Target: a volume per atom of 24.9 Å³ ± 0.1 Å³ for BaCaSeO (P4/mmm), by adjusting the pressure. Calculations: PBE, Quantum ESPRESSO 7.5. Runs are only possible at the settings 0, 1.5, 3 and 4.5 GPa.

A first run at 0 GPa yields 25.6 Å³. So far the result is too high. It is known that pressure lowers the volume per atom, so 1.5 GPa is the next setting to try. It gives 24.9 Å³. This is within the tolerance, so the search ends.